At which strain along [110] under uniaxial stress does the transverse strain of Ba4Sb2O (I4/mmm) come to -0.35 %, within 0.08 %? We answer this with PBE calculations in VASP 6.6.1. The search is limited to the settings -3, -1.5, +1.5 and +3 %.

At +3 %, the first run yields -0.72 %.

The value so far is too low. We know that a crystal that is stretched in one direction usually shrinks across it. The next setting is therefore +1.5 %. It gives -0.37 %.

-0.37 % is close enough to -0.35 %. The search ends at +1.5 %, after two runs.